Picking a crystal by its effective electron mass among crystals of space group Amm2

Take 12 crystals of space group Amm2. We're looking for an effective electron mass of 0.546 mₑ, to within 0.030 mₑ. We compute one candidate at a time, with PBE in GPAW 26.7.0. Structures first, then these numbers. The structures were relaxed with PBEsol.

Earlier calculations gave the minimum direct gap for every candidate. The table lists them.

| candidate | minimum direct gap (eV) |
|---|---|
| ZrHf3O8 | 4.51 |
| Al4AsP3 | 1.43 |
| MgZnH3F | 2.23 |
| Si3SnC4 | 1.33 |
| Hf3SnO8 | 3.16 |
| MgCdH3F | 2.50 |
| In4AsP3 | 0.36 |
| BaCaZr2O6 | 3.73 |
| BaHf2PbO6 | 3.93 |
| GeSnPb2S6 | 1.24 |
| Mg4H7F | 4.82 |
| BaCaHf2O6 | 3.96 |

Earlier results for crystals of space group Amm2 show a pattern. Those with a larger minimum direct gap mostly have a larger effective electron mass. We use that to pick the next candidate. First candidate: ZrHf3O8. Result: 0.885 mₑ. That's above the target. We go for a smaller minimum direct gap: MgCdH3F, with 2.50 eV. Result: 0.414 mₑ. From the last two points, a straight line gives a minimum direct gap of roughly 3.06 eV. Hf3SnO8 is closest among the rest, at 3.16 eV. We get 0.539 mₑ. So this is the crystal we were looking for.